### Screening crystals that contain vanadium for a target formation energy

We have 12 crystals that contain vanadium and want one with a formation energy of −2.17 eV/atom, allowing 0.08 eV/atom. Calculations with PBEsol in VASP 6.6.1 are made for one candidate at a time. Earlier calculations give the following values of mean nearest-neighbour distance for the candidates.

| candidate | structure | mean nearest-neighbour distance (Å) |
|---|---|---|
| VZn2Au | P4/mmm | 2.690 |
| Nb7V | P2/m | 2.745 |
| HfTi2VO8 | Cm | 1.857 |
| VS2 | Pnnm | 2.312 |
| ZrHfV4N6 | C2/m | 2.033 |
| Ta3VC2N2 | P3m1 | 2.184 |
| ScVPb2O6 | P4/mmm | 2.079 |
| ZrVSi2 | P2_1/m | 2.496 |
| TaVSi2 | R-3m | 2.453 |
| Ta2VMoC2 | P3m1 | 2.112 |
| NbVSn2O8 | Immm | 1.991 |
| VTe2 | CdI2 type | 2.666 |

Among crystals that contain vanadium, a larger mean nearest-neighbour distance has mostly gone together with a higher formation energy in earlier results, and this guides our choice.

Our first candidate, Ta3VC2N2, has a formation energy of −0.79 eV/atom. This is too high, so we turn to a crystal with a smaller mean nearest-neighbour distance: HfTi2VO8, whose mean nearest-neighbour distance is 1.857 Å. It gives −3.07 eV/atom. Joining the last two results by a straight line, we expect the target at a mean nearest-neighbour distance near 1.986 Å. The closest remaining candidate is NbVSn2O8 (1.991 Å), which gives −2.16 eV/atom. This crystal meets the requirement, which completes the search.